This section describes a search among 14 films with (11-20) faces for an electron affinity of 3.752 eV, within a tolerance of 0.070 eV. Each candidate was calculated in turn with r2SCAN+rVV10 as implemented in VASP 6.6.1. All structures were taken from an earlier relaxation with r2SCAN. The table below gives the band gap for each candidate, as obtained in earlier calculations.

```
candidate        crystal structure                    film  band gap (eV)
Mg2SeS(11-20)                    –   8 Å, S at the surface           3.68
Al2CO(11-20)                 P-6m2                   6.9 Å           2.66
In2AsP(11-20)                 P3m1                   8.4 Å           1.59
GeSnSeS(11-20)                 R3m                   4.0 Å           1.32
SiGe2C(11-20)                 P3m1                   7.1 Å           0.27
GaBN2(11-20)                  P3m1                   8.6 Å           2.42
MgSe(11-20)                      –  8 Å, Se at the surface           3.47
GaAlAs2(11-20)                 R3m                   8.0 Å           1.38
GeSnTeSe(11-20)                R3m                   8.4 Å           0.93
MgZnO2(11-20)                 P3m1                   4.9 Å           2.67
Al2SbAs(11-20)                 R3m                  10.5 Å           0.81
Ga2AsN(11-20)                  R3m                   5.4 Å           0.59
SiSn(11-20)               wurtzite         6.3 Å, H-capped           2.21
AlBSb2(11-20)                  R3m                   8.0 Å           0.58
```

In earlier results for films with (11-20) faces, the band gap and the electron affinity mostly move in opposite directions, so that a larger band gap goes with a smaller electron affinity. We use this to pick candidates. The first candidate is GaBN2(11-20), whose electron affinity comes out as 2.972 eV. Since the result is too low, we moved to a smaller band gap and calculated GeSnSeS(11-20) (1.32 eV), obtaining 3.713 eV. That matches the target of 3.752 eV, so this is the crystal sought, found after two runs.